Finding which of the 11 films that contain indium has an ionisation energy of 4.962 eV, within 0.060 eV, meant calculating the candidates one after the other, which I did with PBEsol in Quantum ESPRESSO 7.5. Each candidate's band gap was already available from earlier calculations, and the table below lists them.

```
candidate         crystal structure                   film  band gap (eV)
InAgO2(11-20)                  R-3m                  4.9 Å            0.7
AlGa3InAs5(010)                Imm2                  8.1 Å            0.9
Sc3InN4(11-20)                 R-3m                  8.0 Å            0.5
In2SbP(110)                       –  9 Å, P at the surface            0.5
GaInSbN(11-20)                 P3m1                  7.8 Å            0.2
InBAsN(11-20)                   R3m                  6.9 Å            0.3
AlGaIn2N4(11-20)                R3m                  6.7 Å            0.9
In5Sb3P2(100)                  Imm2                  6.6 Å            0.3
In5BiSb4(11-20)                 R3m                  9.3 Å            0.6
Ga2InN3(100)                 Cmc2_1                 14.9 Å            1.2
GaInO3(11-20)                   R3c                  7.9 Å            1.5
```

Earlier results for films that contain indium show that those with a larger band gap mostly have a higher ionisation energy, and I used this to guide the choice.

My first choice was In5Sb3P2(100), and its ionisation energy turned out to be 4.838 eV. This was too low, which called for a larger band gap. I chose In2SbP(110) at 0.5 eV, and the result was 4.865 eV. From a straight line through the last two results I estimated a band gap of about 1.2 eV, and Ga2InN3(100), at 1.2 eV, was the closest one still untried. Its result was 6.111 eV. The last two results, joined by a straight line, point to a band gap of about 0.6 eV. Among the remaining crystals In5BiSb4(11-20) is closest, with 0.6 eV, and it gave 4.489 eV. Since the result was below the target, I moved to AlGa3InAs5(010), with a larger band gap of 0.9 eV, and got 4.934 eV. That makes this crystal the one being looked for, and the search stops here.